Screening point defects in crystals that contain zirconium for a target defect formation energy

To find which of 16 point defects in crystals that contain zirconium has a defect formation energy of 15.75 eV within 0.60 eV, candidates are calculated one at a time with MACE-MPA-0 in MACE 0.3.16. Earlier calculations provide the maximum shift of a host atom for all candidates, shown in the table.

```
candidate	crystal structure	defect	max. shift of a host atom (Å)
ZrHf3O8	P1	Hf vacancy (site 1 of 3), cell of 23 atoms	0.72
ZrNi3	P6_3/mmc	Ni vacancy, cell of 23 atoms	0.08
ZrTiN2	P4/mmm	Ti vacancy, cell of 31 atoms	0.11
Ba3ZrTi2O9	P-3m1	O vacancy (next to 2 Ti), cell of 29 atoms	0.19
ZrHf2C3	P-3m1	Zr-on-Hf antisite, cell of 24 atoms	0.02
ZrHf4N5	R-3m	N vacancy (site 1 of 3), cell of 29 atoms	0.04
Ba2ZrHfO6	P4/mmm	Hf vacancy, cell of 39 atoms	0.18
ZrSiC2	P3m1	Zr vacancy (site 2 of 3), cell of 35 atoms	0.63
MgZrCu2C2	P4/mmm	C vacancy, cell of 23 atoms	0.08
ZrTa2C3	Immm	Zr vacancy, cell of 29 atoms	0.08
ZrHf2NbO8	Amm2	O vacancy (site 2 of 6), cell of 23 atoms	0.33
ZrHf2SnO8	I-42m	Zr-on-Hf antisite, cell of 24 atoms	0.03
Zr2CN	P4/mmm	N vacancy, cell of 31 atoms	0.09
Sr2ZrSnO6	I4/m	Sr vacancy, cell of 29 atoms	0.28
ZrHf2TiO8	Cmm2	Li interstitial, cell of 25 atoms	0.16
Zr3O	R-3c	Zr vacancy, cell of 31 atoms	0.07
```

In earlier results for point defects in crystals that contain zirconium, maximum shift of a host atom and defect formation energy have mostly risen together, a larger maximum shift of a host atom going with a higher defect formation energy. This helps decide which candidate to try.

First, the C vacancy in MgZrCu2C2 is calculated. Its defect formation energy is −0.30 eV. That is too low, so a crystal with a larger maximum shift of a host atom comes next: the Zr vacancy in ZrSiC2, whose maximum shift of a host atom is 0.63 Å. It gives 5.45 eV. To bring the value up, a crystal with a larger maximum shift of a host atom is chosen: the Hf vacancy in ZrHf3O8, at 0.72 Å. It gives 15.85 eV. That matches the target of 15.75 eV, and the search stops with this crystal.